# A target transverse speed of sound among crystals of space group P-6m2

This part records a search among 12 crystals of space group P-6m2 for a transverse speed of sound of 2.08 km/s, within 0.09 km/s. Each candidate was calculated on its own with LDA in SIESTA. From earlier calculations I already have the mean nearest-neighbour distance of every candidate. They are listed here:

| candidate | mean nearest-neighbour distance (Å) |
|---|---|
| TaCo6W | 2.44 |
| HfWN2 | 2.18 |
| Sn2SbBr | 3.09 |
| Sc3Hf | 3.07 |
| Sn2SbCl | 3.06 |
| Ag3Pd | 2.78 |
| MgZnSe2 | 2.51 |
| ZrMoN2 | 2.17 |
| Sn2SbI | 3.13 |
| Au3Pd | 2.80 |
| Zn3Pd | 2.59 |
| TiWSi2 | 2.56 |

For crystals of space group P-6m2, the earlier data suggest a pattern: the mean nearest-neighbour distance and the transverse speed of sound mostly move in opposite directions. So when I needed a lower transverse speed of sound, I looked at candidates with a larger mean nearest-neighbour distance. I started with Sn2SbCl, whose transverse speed of sound came out as 1.56 km/s. To bring the value up, I turned to a crystal with a smaller mean nearest-neighbour distance. That was Au3Pd, at 2.80 Å, which gave 1.43 km/s. With Au3Pd the value moved away from the target, which the rule of thumb did not predict. The mean nearest-neighbour distance is not the whole story, and I continued. To bring the value up, I turned to a crystal with a smaller mean nearest-neighbour distance. That was Zn3Pd, at 2.59 Å, which gave 2.41 km/s. To bring the value down, I turned to a crystal with a larger mean nearest-neighbour distance. That was Ag3Pd, at 2.78 Å, which gave 2.06 km/s. That matches the target of 2.08 km/s within the tolerance, which makes this crystal the one sought. The search took four runs.